For AlIr (CsCl type), the task is to locate the pressure that gives a density of 13.43 g/cm³, with a tolerance of 0.02 g/cm³. The runs are done with PBE in GPAW 26.7.0. The calculations can only be run at the following settings: 0, 2, 4, 6 and 8 GPa.

The search begins at 8 GPa, where the value is 13.68 g/cm³.

As pressure raises the density, and the present value is too high, the search moves towards 4 GPa. With this setting we obtain 13.47 g/cm³.

That step was not large enough, although the direction was correct. At 0 GPa, further along, the result is 13.25 g/cm³.

With the target between the values at 0 GPa and 4 GPa, the next setting is 2 GPa, between the two, and the result is 13.36 g/cm³.

Since 2 GPa and 4 GPa are adjacent settings and the target of 13.43 g/cm³ lies between their results, the search cannot be refined any further. Neither result is within the tolerance. We report 4 GPa as the closer one, with 13.47 g/cm³. Drawing a straight line between the two results, the target would be reached at about 3.3 GPa.

Each run mentioned above appears in the table that follows, in the sequence in which it was carried out.

```
pressure (GPa)  density (g/cm³)
8                         13.68
4                         13.47
0                         13.25
2                         13.36
```